Selection of a crystal by effective hole mass from crystals of space group I-4m2

Which of 11 crystals of space group I-4m2 comes to an effective hole mass of 2.2 mₑ, within 0.1 mₑ, was determined through successive r2SCAN calculations in the unnamed plane-wave code, one candidate per run. For each candidate, the minimum direct gap had already been calculated. These values are as follows.

| candidate | minimum direct gap (eV) |
|---|---|
| Al2CuPSe2 | 1.339 |
| GaIn2As2P | 0.510 |
| MgZn2Hg2Te5 | 0.733 |
| Mg2Zn3SeS4 | 2.962 |
| Ga2CuPS2 | 0.779 |
| HfTiSi2S8 | 1.236 |
| In3AsP2 | 0.682 |
| Mg2Zn2CdS5 | 2.644 |
| AlGa2In2P5 | 1.797 |
| YSc2InN4 | 1.174 |
| HfSi2SnO8 | 3.677 |

The choice was guided by earlier results for crystals of space group I-4m2, in which a larger minimum direct gap usually accompanied a larger effective hole mass.

The first candidate is In3AsP2, whose effective hole mass comes out as 0.1 mₑ. The value being too low, the search turns to HfSi2SnO8, which has a larger minimum direct gap (3.677 eV). Its calculated value is 2.3 mₑ. Its result meets the target of 2.2 mₑ within the tolerance, which identifies it as the crystal sought.